Task: find the strain along [110] under uniaxial stress at which SnO2 (rutile) has a density of 6.958 g/cm³, give or take 0.008 g/cm³. Each run uses HSE06 in the unnamed plane-wave code. We can only run the calculations at -0.8, 0, +0.8 and +1.6 %.

At +0.8 %, the starting point, the value is 6.901 g/cm³. So far the value is too low. Since stretching a crystal usually lowers its density, the search moves to 0 %. The result is 6.942 g/cm³.

Closer, but not there yet. Going further, to -0.8 %, gives 6.982 g/cm³. Here no setting is good enough. The target, 6.958 g/cm³, lies between the results for -0.8 % and 0 %, which are neighbours. Both are outside the tolerance. Of the two, 0 % comes closest with 6.942 g/cm³. Interpolating linearly, the target would be reached at about -0.32 %.